The aim is to determine the biaxial strain in the (010) plane for which ZrO2 (P2_1/c) attains a minimum direct gap of 3.85 eV, within a tolerance of 0.01 eV. The calculations are carried out in GPAW with LDA. Calculations are available only at the following settings: -2.25, -1.5, -0.75 and 0 %.

The first run, at 0 %, gives 3.71 eV. At the extreme setting used first, the value was too low. This leaves only the settings on one side to be tried. The run at −0.75 % gives 3.76 eV.

A linear estimate based on the last two results places the target near −2.10 %. The closest setting that can be used is −2.25 %, and it yields 3.95 eV. The straight line defined by the last two runs meets the target at approximately −1.46 %. The next run is therefore made at −1.5 %, the nearest available setting, giving 3.85 eV. This is close enough to the target of 3.85 eV to satisfy the tolerance. The search therefore ends, having required four runs.